### A wanted maximum gap near the Fermi level and where to find it among point defects in crystals that contain nitrogen

Our task is to find, among 16 point defects in crystals that contain nitrogen, a crystal with a maximum gap near the Fermi level of 0.44 eV, within 0.10 eV. Each candidate is calculated in turn with PBEsol, using Quantum ESPRESSO 7.5.

The following table summarises the distance to the site's neighbours for all candidates, as obtained in earlier calculations.

| candidate | crystal structure | defect | mean distance to neighbours (Å) |
|---|---|---|---|
| Ge2SiN4 | I-42d | 12.5% In | 2.073 |
| YSc2InN4 | Pmm2 | 12.5% C, +2% biaxial strain in the (001) plane | 2.354 |
| Sc3InN4 | I4/mmm | Zr-doped, cell of 32 atoms | 2.222 |
| Ga5InN6 | R3 | 20% Zn | 1.993 |
| Sc3AlN4 | Pmmm | O-doped, +0.75% biaxial strain in the (100) plane, cell of 32 atoms | 2.241 |
| YSc3In3N7 | R3m | 14.3% O | 2.528 |
| Si2GeN4 | Imma | 12.5% C | 1.940 |
| Al2Ga3InN6 | Pm | Pb-doped, cell of 24 atoms | 2.215 |
| Sc2AlInN4 | I4/mmm | S-doped, cell of 32 atoms | 2.406 |
| Zr3Ge3N8 | R3 | Hf-doped, cell of 28 atoms | 2.092 |
| GaAl3N4 | Pm-3m | Sn-doped, cell of 32 atoms | 2.137 |
| LiCSN | P6_3mc | 12.5% O | 1.210 |
| BN | – | O-doped, sheet, cell of 32 atoms | 1.491 |
| ScGaN2 | R-3m | Y-doped, cell of 28 atoms | 2.290 |
| InN | zinc blende | Pb-doped, cell of 32 atoms | 2.212 |
| AlN | wurtzite | Cd-doped, cell of 36 atoms | 2.162 |

Among point defects in crystals that contain nitrogen, a larger distance to the site's neighbours has mostly gone together with a smaller maximum gap near the Fermi level in earlier results. We use this trend to decide which candidate to try next.

The search opens with Ga5InN6 with 20% Zn, whose calculated maximum gap near the Fermi level is 1.16 eV. As the last result is too high, we pick Cd-doped AlN, whose distance to the site's neighbours of 2.162 Å is larger, and find 3.38 eV. Contrary to the rule of thumb, Cd-doped AlN took us further from the target, which shows that the distance to the site's neighbours does not decide everything. The search goes on. Since the result is too high, YSc3In3N7 with 14.3% O comes next. Its distance to the site's neighbours of 2.528 Å is larger. The calculation gives 0.26 eV. A straight line through the last two results puts the target at a distance to the site's neighbours of about 2.507 Å. Of the crystals left, S-doped Sc2AlInN4 comes nearest, with 2.406 Å, and it gives 0.46 eV. This crystal thus meets the target of 0.44 eV within the tolerance, and the search is complete after four runs.